# Finding the share of In replaced by Al that gives GaIn3TeSe3 (Cm) the wanted lattice parameter a

At which share of In replaced by Al does GaIn3TeSe3 (Cm) have a lattice parameter a of 16.784 Å? We accept a deviation of 0.010 Å. The calculations use PBE+D3(BJ) in VASP. You can run the calculation at 0, 33.3, 66.7 and 100 %, but at no other setting.

First we calculate at 33.3 %. This gives 16.710 Å. Too low. With only one run, the direction is unknown. So we try 100 % next and get 16.528 Å. A straight line through the last two points crosses the target near 6 %. The closest setting we can run is 0 %. It gives 16.782 Å. The run at 0 % gives 16.782 Å. This is within the tolerance, so the search ends after three runs.